## Finding the pressure that gives Mo5SiB2 (I4/mcm) a chosen mean nearest-neighbour distance

For Mo5SiB2 (I4/mcm), the mean nearest-neighbour distance depends on the pressure. We look for the setting that gives 2.2769 Å, within 0.0010 Å, using PET-MAD-S 1.6 in UPET. Runs can only be made at 0, 2.5, 5, 7.5 and 10 GPa.

A first calculation at 0 GPa gives 2.2875 Å. Here the result is too high. Since pressure usually brings the atoms closer together, we can tell where to look rather than guess. The next run uses 2.5 GPa, and it yields 2.2810 Å. Following the straight line through the last two runs leads to about 4.1 GPa. So the next run is at 5 GPa, which yields 2.2745 Å. We have now tried 2.5 GPa and 5 GPa, which sit next to each other among the settings. Their results lie on either side of 2.2769 Å, but neither is close enough. The best we can report is 5 GPa, with 2.2745 Å. A straight line between the two points meets the target at roughly 4.1 GPa.

For reference, all of these runs are collected in the table that follows. They appear in the order in which they were carried out.

| pressure (GPa) | mean nearest-neighbour distance (Å) |
|---|---|
| 0 | 2.2875 |
| 2.5 | 2.2810 |
| 5 | 2.2745 |